**Identifying a crystal with a specified elastic constant C44 among crystals that contain silicon**

The aim was to find which of 8 crystals that contain silicon has an elastic constant C44 of 138.79 GPa, within 4.00 GPa. Candidates were calculated one after another using PET-OMat-S in UPET 0.3.1. The table below lists the volume per atom of each candidate, taken from earlier calculations.

```
candidate  structure  volume per atom (Å³)
MoSiGe        P4/nmm                  14.5
GdNi2Si3      P6/mmm                  14.3
OsSi           P2_13                  13.8
Si12Sn3C        P3m1                  21.1
Si4SnC5          I-4                  11.5
SiSn          P6_3mc                  28.0
Si3Ge2C         P3m1                  17.7
WSi2          P6_422                  13.6
```

Among crystals that contain silicon, a larger volume per atom mostly goes with a lower elastic constant C44, according to earlier results. We use this to guide the search.

We started with Si4SnC5, which gave 197.25 GPa. With the result above the target, we turned to Si3Ge2C, whose volume per atom of 17.7 Å³ is larger. It yielded 52.93 GPa. The last two results define a straight line that reaches the target at a volume per atom of about 14.0 Å³. The nearest remaining candidate, OsSi with 13.8 Å³, gave 139.55 GPa. It is therefore the crystal that was looked for. The search required three runs.